Finding the shear strain between [010] and [001] that gives TiSi (Pnma) a chosen mean nearest-neighbour distance

At which shear strain between [010] and [001] does the mean nearest-neighbour distance of TiSi (Pnma) reach 2.441 Å, to within 0.001 Å? Calculations with HSE06 in the unnamed code answer this. No setting other than 0, +1.5, +3 and +4.5 % can be run.

At +3 %, the first calculation gives 2.452 Å. Too high. The direction is not yet known, so a second run is made at +1.5 %. It gives 2.460 Å.

The last two runs, joined by a straight line, point to about +5.1 %. The run is made at +4.5 %, the nearest setting, and gives 2.441 Å. That meets the target of 2.441 Å within the tolerance, so no further runs are needed.

All runs described above, in the order they were made:

| strain (%) | mean nearest-neighbour distance (Å) |
|---|---|
| 3 | 2.452 |
| 1.5 | 2.460 |
| 4.5 | 2.441 |